This search goes through 9 crystals that contain nitrogen to find a bulk modulus of 189.5 GPa within 6.0 GPa. The calculations use LAK in VASP, one candidate at a time.

For each candidate, the formation energy has been calculated before. These values are summarised in the table that follows.

| candidate | structure | formation energy (eV/atom) |
|---|---|---|
| InN | zinc blende | -0.1849 |
| YGaN2 | P-4m2 | -0.9779 |
| GaN | rock salt | -0.1711 |
| TiN | rock salt | -1.8211 |
| GaN | zinc blende | -0.6877 |
| HfN | rock salt | -1.8031 |
| YScAlN3 | P3m1 | -1.5947 |
| ZrN | rock salt | -1.8308 |
| ScInN2 | P4/mmm | -0.9759 |

Among crystals that contain nitrogen, a higher formation energy mostly goes with a lower bulk modulus. This is known from earlier results. We use it to choose the next candidate. The search starts with YScAlN3, which gives 204.3 GPa. This result is too high, so the next candidate should have a higher formation energy. It is ScInN2, with a formation energy of -0.9759 eV/atom, and gives 185.4 GPa. This crystal is the one that was sought. Its value matches the target of 189.5 GPa within the tolerance.